For Al2GaN3 (P3m1), the density depends on the biaxial strain in the (0001) plane. The aim is to find the setting that gives 4.32 g/cm³ within a tolerance of 0.01 g/cm³, and PBEsol calculations in VASP 6.6.1 are used for this. Calculations can be carried out at the following settings only: -3, -2, -1 and 0 %.

First, the calculation is carried out at -3 %. The result is 4.47 g/cm³.

The next setting is fixed by the observation that stretching a crystal usually lowers its density. As the present value is too high, the run is made at -1 %. It gives 4.32 g/cm³. This value is accepted, as it lies within the tolerance of the target.